At which pressure does the lattice parameter c of FeC5O5 (C2/c) come to 9.0481 Å, to within 0.0300 Å? Calculations with rVV10 in the unnamed code are used to answer this. Calculations are available only at the following settings: 0, 0.5, 1 and 1.5 GPa.

The first run, at 0 GPa, gives 9.1098 Å. So far the result is too high. It is known that pressure usually shortens the lattice parameters. The search therefore moves to 1 GPa, which yields 8.8826 Å. From the last two runs, a linear estimate puts the target at about 0.27 GPa. Of the settings available, 0.5 GPa lies closest, and there the result is 8.9728 Å. The search ends without a setting that satisfies the tolerance. The results for 0 GPa and 0.5 GPa, which are adjacent among the available settings, bracket the target of 9.0481 Å, yet both fall outside the tolerance. The nearest result is 9.1098 Å, at 0 GPa. A straight line between the two points meets the target at approximately 0.23 GPa.